The task: among 9 indium-doped crystals, find one whose change in volume per atom is -0.9 %, within 0.1 %. We run PBE in VASP for one crystal at a time.

From earlier calculations, each candidate has a known distance to the site's neighbours. The table collects them.

| candidate | crystal structure | defect | mean distance to neighbours (Å) |
|---|---|---|---|
| CdHg2S3 | P3m1 | In-doped, cell of 24 atoms | 2.55 |
| Ba2ZrPbO6 | P4/mmm | In-doped, cell of 40 atoms | 2.17 |
| MgZn5O6 | R3 | In-doped, cell of 24 atoms | 2.13 |
| Ba2CuTeO2 | P4/mmm | In-doped, cell of 24 atoms | 2.21 |
| AlPt3 | Cu3Au type | In-doped, cell of 32 atoms | 2.84 |
| Si2GeN4 | Imma | In-doped, cell of 28 atoms | 2.14 |
| Zn2TeSe | R3m | In-doped, cell of 28 atoms | 2.78 |
| SnPbSe2 | R-3m | In-doped, cell of 28 atoms | 3.05 |
| Si3Ge3N8 | Imm2 | In-doped, cell of 28 atoms | 2.08 |

Earlier results give us a rule of thumb for indium-doped crystals. When the distance to the site's neighbours is larger, the change in volume per atom is mostly smaller. This guides which candidate we try.

We begin with In-doped MgZn5O6 and get 3.5 %.

That is too high. So next we pick a crystal with a larger distance to the site's neighbours: In-doped SnPbSe2, at 3.05 Å. It gives -0.9 %.

So the search ends here, after two runs. This is the crystal we wanted.